### Searching among films with (11-20) faces that contain carbon for a target work function

To find a crystal with a work function of 4.670 eV, within 0.040 eV, among 13 films with (11-20) faces that contain carbon, the candidates are calculated successively with PBEsol in GPAW 26.7.0.

The table below lists the mean nearest-neighbour distance of each candidate, taken from earlier calculations.

<table>
<tr><th>candidate</th><th>crystal structure</th><th>film</th><th>mean nearest-neighbour distance (Å)</th></tr>
<tr><td>Si3Ge4C(11-20)</td><td>P3m1</td><td>9.4 Å</td><td>2.21</td></tr>
<tr><td>Li2Sc3B5C5(11-20)</td><td>–</td><td>7 Å, Li at the surface</td><td>1.84</td></tr>
<tr><td>SiC(11-20)</td><td>P3m1</td><td>4.6 Å</td><td>1.68</td></tr>
<tr><td>Si2GeC(11-20)</td><td>R3m</td><td>6.7 Å</td><td>2.01</td></tr>
<tr><td>LiMoC2(11-20)</td><td>R-3m</td><td>7.7 Å</td><td>1.95</td></tr>
<tr><td>TiTaC2(11-20)</td><td>R-3m</td><td>7.7 Å</td><td>2.11</td></tr>
<tr><td>ZrTaC2(11-20)</td><td>R-3m</td><td>9.6 Å</td><td>2.17</td></tr>
<tr><td>MoC(11-20)</td><td>WC type</td><td>5.8 Å</td><td>2.08</td></tr>
<tr><td>ZnSnTeC(11-20)</td><td>R3m</td><td>5.6 Å</td><td>2.12</td></tr>
<tr><td>TaNbC(11-20)</td><td>P3m1</td><td>4.7 Å</td><td>2.09</td></tr>
<tr><td>Nb2CN(11-20)</td><td>P3m1</td><td>9.8 Å</td><td>2.00</td></tr>
<tr><td>TaMoC2(11-20)</td><td>P-6m2</td><td>4.4 Å</td><td>2.08</td></tr>
<tr><td>GeSiC2(11-20)</td><td>R3m</td><td>6.3 Å</td><td>1.69</td></tr>
</table>

The choice is guided by a trend in earlier results for films with (11-20) faces that contain carbon: those with a larger mean nearest-neighbour distance mostly show a smaller work function.

1. The first calculation, for TaNbC(11-20), gives a work function of 3.578 eV.
2. Since the value falls short of the target, the next candidate should have a smaller mean nearest-neighbour distance. The choice falls on GeSiC2(11-20) (1.69 Å), which gives 4.764 eV.
3. To lower the result, the search moves to a larger mean nearest-neighbour distance, selecting Li2Sc3B5C5(11-20) (1.84 Å). The value obtained is 3.727 eV.

The search concluded without a result after three runs. Taken together with the guiding criterion, the computed values indicate a mean nearest-neighbour distance between 1.69 Å and 1.84 Å for the sought crystal, but no untried candidate lies within that range. Of the crystals studied, GeSiC2(11-20) came nearest, with 4.764 eV.